For CaGa4O7 (C2/c), we search for the biaxial strain in the (001) plane that gives a mean nearest-neighbour distance of 1.8754 Å, within 0.0010 Å, using GFN1-xTB as implemented in tblite. We compute this quantity only at -2, -1, 0, +1 and +2 %.

The first run, at 0 %, gives 1.8688 Å. Because stretching a crystal usually moves its atoms apart and the present value is too low, we choose +2 % as the next setting. It gives 1.8815 Å. Drawing a straight line through the two latest results places the target at about +1.0 %. At the nearest setting, +1 %, we find 1.8753 Å. With this value inside the tolerance around the target of 1.8754 Å, the search concludes.

The following table collects every run in the order we carried it out.

| strain (%) | mean nearest-neighbour distance (Å) |
|---|---|
| 0 | 1.8688 |
| 2 | 1.8815 |
| 1 | 1.8753 |